At what pressure does the minimum optical phonon frequency of CoSi (P2_13) come to 210.4 cm⁻¹, to within 0.5 cm⁻¹? I looked for it with PBEsol, run in VASP 6.6.1. Any run would have to use one of 0, 1.5, 3 and 4.5 GPa.

At 4.5 GPa, the first result is 213.7 cm⁻¹. My first run sat at the very end of the available settings. Its value came out too high. So the search can only move in one direction. I ran 3 GPa next. The result is 210.2 cm⁻¹. This is close enough to 210.4 cm⁻¹. The search ends after two runs.